# Biaxial strain in the (0001) plane needed for a chosen density in Ag3Sb (P-6m2)

The aim here is to find the biaxial strain in the (0001) plane at which Ag3Sb (P-6m2) has a density of 9.730 g/cm³, give or take 0.020 g/cm³. Each run uses PBEsol in Quantum ESPRESSO. The available settings are limited to -2, -1, 0, +1 and +2 %.

First up is 0 %, giving 9.624 g/cm³. -2 % comes next, because the value is too low and stretching a crystal usually lowers its density. This run gives 9.838 g/cm³. Using a straight line through the two latest runs, the estimate is about -1.0 %. The nearest setting available is -1 %. Result: 9.730 g/cm³. Close enough to 9.730 g/cm³, so no further runs are needed.